The question was which of 9 crystals that contain boron has a band gap of 1.59 eV, within 0.07 eV. I calculated the band gap one candidate at a time with r2SCAN+rVV10 in VASP.

From calculations done before, the formation energy of each candidate is as follows:

```
candidate          formation energy (eV/atom)
AlBAsN (Amm2)                         -0.6501
B2PN (Pm)                             -0.3295
InBAsN (Amm2)                         -0.1948
AlBN2 (P-62m)                         -1.1152
GaBAsN (Amm2)                         -0.3511
AlBAsN (P3m1)                         -0.3496
AlBP2 (P-3m1)                          0.1087
BP (Fmm2)                             -0.0745
Al2B4Sb3N3 (Amm2)                      0.3217
```

Among crystals that contain boron, a higher formation energy has mostly gone with a smaller band gap in earlier results. That steered which candidate I picked next.

1. First up was BP, with a result of 0.24 eV.
2. With the result too low, AlBAsN (Amm2) came next because of its lower formation energy (-0.6501 eV/atom). It gave 1.61 eV.

Since this is within the tolerance, this crystal is the answer, found after two runs.